Calculations with TASK in GPAW were used to find at which pressure the minimum direct gap of SrO (CsCl type) came to 4.28 eV, within 0.01 eV. The geometries used here came from an earlier relaxation with HSE06. Only the settings 0, 5, 10, 15 and 20 GPa were open to calculation.

The search began at 5 GPa, where the calculation gave 4.32 eV. With the result too high and no direction yet known, the next run was placed at 15 GPa. It gave 4.22 eV. A straight line through the last two runs reached the target at about 9.0 GPa. The nearest available setting, 10 GPa, gave 4.27 eV. With this value inside the tolerance, the search was complete after three runs.

The table below gives every run described above, in the order of execution.

| pressure (GPa) | minimum direct gap (eV) |
|---|---|
| 5 | 4.32 |
| 15 | 4.22 |
| 10 | 4.27 |